For 15 crystals of space group R-3m, PBE+D3(BJ) calculations in GPAW 26.7.0 determine the formation energy one crystal at a time until one matches -1.4646 eV/atom within 0.0500 eV/atom.

From earlier calculations, the mean nearest-neighbour distance of every candidate is known:

| candidate | mean nearest-neighbour distance (Å) |
|---|---|
| MgCdS2 | 2.6240 |
| Rb2Sn2O3 | 2.3513 |
| AlSn | 3.0848 |
| Ta2W2O11 | 1.8217 |
| CdCl2 | 2.6477 |
| Sb2S3 | 2.7029 |
| ZrCl | 2.6177 |
| Sb2Te3 | 3.0289 |
| Bi3SbS6 | 2.7321 |
| TaSe2 | 2.5946 |
| Bi3SbTe6 | 3.0668 |
| TaS2 | 2.4673 |
| Ga2Te2Se | 2.7335 |
| TaTe2 | 2.7851 |
| Sb2TeSe2 | 2.8763 |

Earlier results for crystals of space group R-3m show that those with a larger mean nearest-neighbour distance mostly have a higher formation energy. This guides the choice among the candidates. We start with AlSn, whose formation energy comes out as 0.1765 eV/atom. The result exceeds the target. We pick Rb2Sn2O3, with a smaller mean nearest-neighbour distance of 2.3513 Å, and obtain -1.4935 eV/atom. With this result inside the tolerance, the search is complete.